## Finding a chosen defect formation energy in one of the point defects in crystals that contain hafnium

Which of 12 point defects in crystals that contain hafnium has a defect formation energy of 2.02 eV, within 0.30 eV? The defect formation energy is calculated for one candidate at a time, with PBE in VASP.

The following table gives the maximum shift of a host atom of each candidate. All values come from earlier calculations.

```
candidate,crystal structure,defect,max. shift of a host atom (Å)
HfTa4C5,Immm,"C interstitial, cell of 31 atoms",0.3
ZrHf3O8,Amm2,"O vacancy (site 6 of 6), cell of 23 atoms",0.1
ZrHf,WC type,"Zr vacancy, cell of 35 atoms",0.0
ZrHfO4,P-4m2,"Hf-on-Zr antisite, cell of 24 atoms",0.0
HfW2,cubic Laves,"W vacancy, cell of 23 atoms",0.1
Zr2HfCN2,Immm,"C vacancy, cell of 29 atoms",0.1
Hf4Al2CN,P-3m1,"C vacancy, cell of 31 atoms",0.1
HfWO4,P4/mmm,"Hf-on-W antisite, cell of 24 atoms",0.0
ZrHfTi2O8,I-4,"Ti vacancy (site 1 of 2), cell of 23 atoms",0.3
Hf2CuSb3,P-4m2,"Hf vacancy, cell of 23 atoms",0.2
HfTi4N5,C2/m,"Ti vacancy (site 1 of 2), cell of 29 atoms",0.1
HfTiCN,R3m,"N interstitial, cell of 29 atoms",0.2
```

Known trend for point defects in crystals that contain hafnium: maximum shift of a host atom and defect formation energy mostly rise together. The choice of candidates follows this.

1. The search starts with the Ti vacancy in ZrHfTi2O8, which gives 14.67 eV.
2. The value is too high, so the search moves to a smaller maximum shift of a host atom. The Zr vacancy in ZrHf has 0.0 Å, and its result is 2.12 eV.

With 2.12 eV, the Zr vacancy in ZrHf meets the target. Two runs were needed.